## Setting the lattice parameter c of Ta2Nb3N5 (R-3m) through the pressure

The task is to find the pressure at which Ta2Nb3N5 (R-3m) has a lattice parameter c of 37.95 Å, within 0.05 Å, using PET-MAD-S 1.6 in UPET. Calculations are available only at the following settings: 0, 5, 10 and 20 GPa.

At 0 GPa, the first run yields 38.10 Å. It is known that pressure usually shortens the lattice parameters. As the value is too high, the search moves to 10 GPa and obtains 37.64 Å. The last two runs, joined by a straight line, meet the target at about 3.3 GPa. The run at 5 GPa, the nearest available, gives 37.85 Å. Neither 0 GPa nor 5 GPa gives a result within the tolerance, although the target of 37.95 Å lies between their results and no setting exists between them. The closer of the two is 5 GPa, with 37.85 Å. Linear interpolation puts the target near 3.0 GPa.